The aim is to find the biaxial strain in the (010) plane that brings the minimum direct gap of SiGeO4 (C2) to 3.73 eV within 0.02 eV, using PBE calculations performed in CP2K. The available runs are restricted to the settings 0, +1, +2 and +3 %.

A first calculation at +2 % gives 3.58 eV. The result lies below the target. To establish the direction, a second calculation is carried out at 0 %, which yields 3.87 eV. Drawing a straight line through the two most recent results gives about +1.0 % for the target. The run at +1 %, the nearest available setting, gives 3.74 eV. This meets the target within the tolerance, and the search is concluded.

The following table summarises every run in the order in which it was carried out.

| strain (%) | minimum direct gap (eV) |
|---|---|
| 2 | 3.58 |
| 0 | 3.87 |
| 1 | 3.74 |